## Ga5InN6 (Cm): mean nearest-neighbour distance against biaxial strain in the (001) plane

We look for the biaxial strain in the (001) plane that brings the mean nearest-neighbour distance of Ga5InN6 (Cm) to 1.9759 Å. A deviation of 0.0005 Å is allowed. The method is SevenNet-l3i5, in SevenNet 0.13.0. The available settings are -1.5, -1, -0.5 and 0 %, and no others.

At -1.5 %, the first run gives 1.9683 Å. At this point the value is too low. The next setting follows from a known fact: stretching a crystal usually moves its atoms apart. So we take -0.5 %. This gives 1.9758 Å. This is within the tolerance of the target value. We stop here after two runs.